Step by step: reaching a chosen volume per atom in Ti3CrCN3 (Cm) by changing the pressure

We want to find the pressure at which Ti3CrCN3 (Cm) has a volume per atom of 9.52 Å³, allowing 0.01 Å³ either way. Each run is a calculation with SevenNet-l3i5 in SevenNet. Runs are available at 0, 1.5, 3, 4.5 and 6 GPa and at no other settings.

A first calculation at 0 GPa yields 9.57 Å³.

The result is too high, and pressure lowers the volume per atom. Following that, we choose 1.5 GPa for the next run and obtain 9.52 Å³.

We are now close enough to the target of 9.52 Å³, and the search is complete after two runs.